The biaxial strain in the (001) plane at which the mean nearest-neighbour distance of Ga2In6Te3Se5 (Pm) reaches 2.647 Å, within 0.002 Å, is sought. It is determined by calculations with MACE-MPA-0+D3(BJ) in MACE. Runs are limited to the following settings: -2, -1, 0, +1 and +2 %.

The first run, at -1 %, gives 2.639 Å. So far the value is too low. It is known that stretching a crystal usually moves its atoms apart, and the search is therefore moved to +1 %, where 2.656 Å results. On a straight line through the last two results the target lies near -0.1 %. This is approximated by 0 %, which gives 2.647 Å. The target of 2.647 Å is thus reached within the tolerance, and the search ends here.